Among 10 crystals of 5 elements, we looked for one with an effective hole mass of 0.71 mₑ, within 0.03 mₑ. The effective hole mass was calculated with AM05 in SIESTA 5.4.2, candidate by candidate. Before these calculations, the structures were relaxed with r2SCAN. The table shows the band gap of the candidates, as found in earlier calculations.

```
candidate       structure  band gap (eV)
LaTiAlPbO6       P4_2/mmc          2.160
Ti4PdPt3SiSn3         R3m          0.738
Sr2Mg3CdBi2Sb2         Cm          0.615
ZnAl3GaCdO8           R3m          2.954
Ti4PdPt3Si2Sn2       Cmm2          0.770
LaLuTaNbO8             P2          3.447
ZrTiSnPb3O9            Cm          2.555
ScAlGaInAs4            Pm          0.696
Ti4PdPt3Si3Sn         R3m          0.800
LaTiAlPbO6         P4/nmm          1.564
```

The choice followed earlier results for crystals of 5 elements. In these, the effective hole mass was mostly larger where the band gap was larger.

The first candidate was ZnAl3GaCdO8. Its effective hole mass came out as 0.98 mₑ.

Above the target. A crystal with a smaller band gap was needed. We took ZrTiSnPb3O9 (2.555 eV), which gave 0.72 mₑ.

This crystal met the target of 0.71 mₑ. The search ended.